## Screening of films with (100) faces that contain sulfur for a chosen electron affinity

Goal: an electron affinity of 3.66 eV (tolerance 0.03 eV) among 9 films with (100) faces that contain sulfur. Method: PBE in GPAW, one candidate per run.

Earlier calculations provide the band gap for all candidates. I list them here.

| candidate | crystal structure | film | band gap (eV) |
|---|---|---|---|
| In2TeS(100) | Pmn2_1 | 8.5 Å | 1.2 |
| KLi2PS4(100) | I-42m | 16.3 Å | 2.4 |
| ZnSO4(100) | I-4 | 5.0 Å | 4.3 |
| CuSbS2(100) | Pnma | 9.2 Å | 0.4 |
| Zn3Te2S(100) | I-4m2 | 4.2 Å | 1.8 |
| Sn3S2O4(100) | – | 7 Å, S at the surface | 0.3 |
| GaCuS2(100) | Pmn2_1 | 7.5 Å | 1.2 |
| Cd3Se2S(100) | Imm2 | 4.3 Å | 2.2 |
| NaBiS2(100) | Fdd2 | 6.1 Å | 0.9 |

For films with (100) faces that contain sulfur, earlier results show that a larger band gap mostly goes with a smaller electron affinity, and I choose the next candidate on that basis. Starting candidate: CuSbS2(100), result 4.17 eV. The result is above the target. Next came In2TeS(100), with a larger band gap of 1.2 eV, which gave 4.14 eV. Since the value exceeds the target, I took Cd3Se2S(100), whose band gap is larger at 2.2 eV. The result was 3.67 eV. This is the crystal the search was meant to find, and no further candidates need checking.